**Data on SnPbO3 (cubic perovskite): strain along [001] under uniaxial stress and the resulting density**

Runs with PBEsol in VASP are used to find the strain along [001] under uniaxial stress at which SnPbO3 (cubic perovskite) has a density of 9.086 g/cm³, to within 0.009 g/cm³. Calculations are available only at the following settings: -2, -1, 0, +1 and +2 %.

The first run, at 0 %, gives 9.174 g/cm³.

Because stretching a crystal usually lowers its density, a value that is too high points the search towards +1 %, where the result is 9.128 g/cm³.

On a straight line through the two latest runs, the target falls at about +1.9 %. At +2 %, the nearest setting, the value is 9.081 g/cm³.

As this falls within the tolerance, the search is complete.